At which biaxial strain in the (001) plane does PdPtSi2 (Pmc2_1) have a volume per atom of 15.47 Å³? A deviation of up to 0.02 Å³ is accepted. The search uses PET-OMat-S calculations run in UPET 0.3.1. The set of accessible settings is limited to 0, +1, +2 and +3 %.

The search starts at 0 %. The result is 15.21 Å³. The current value is too low. It is known that stretching a crystal usually gives it more volume. The next setting is chosen on that basis. The run uses +1 %. It gives 15.34 Å³.

By a straight line through the last two points, the target lies near +2.0 %. +2 % is the nearest setting available. It yields 15.48 Å³. The target of 15.47 Å³ is met within the tolerance. The search stops here.

The table that follows records each run of the procedure above in its order of execution.

\begin{tabular}{lr}
\hline
strain (\%) & volume per atom (Å³) \\
\hline
0 & 15.21 \\
1 & 15.34 \\
2 & 15.48 \\
\hline
\end{tabular}